# Matching a desired lattice thermal conductivity at 300 K within a set of crystals that contain titanium

The task is to find, among 9 crystals that contain titanium, a crystal whose lattice thermal conductivity at 300 K is 5.33 W/(m K), allowing a deviation of 0.30 W/(m K). We calculate the candidates one after another with PBEsol in the unnamed plane-wave code.

Earlier calculations have already given the Debye temperature of every candidate. These values are collected in the following table.

```
candidate   structure  elastic Debye temperature (K)
TiO2             Pbcn                            693
SrTi2PbO6        Pmm2                            472
Ba3TiSn2O9      P-3m1                            531
Ba3Zr2TiO9      P-3m1                            554
HfTiO4         Pmc2_1                            295
ZrTiO4         Pmc2_1                            342
TiO2           P2_1/c                            734
MgTiO3            R3c                            709
CaTi2PbO6        Pmm2                            371
```

Within crystals that contain titanium, earlier results show that the lattice thermal conductivity at 300 K is mostly higher when the Debye temperature is higher. This observation guides the choice that follows. A first calculation is made for CaTi2PbO6. The result is 3.25 W/(m K). The result lies below the target. We therefore turn to SrTi2PbO6, which has a higher Debye temperature of 472 K, and obtain 3.34 W/(m K). Since the value is too low, the next candidate should have a higher Debye temperature. We take Ba3TiSn2O9 (531 K) and find 5.53 W/(m K). This crystal therefore meets the target of 5.33 W/(m K), and the search is complete. It took three runs.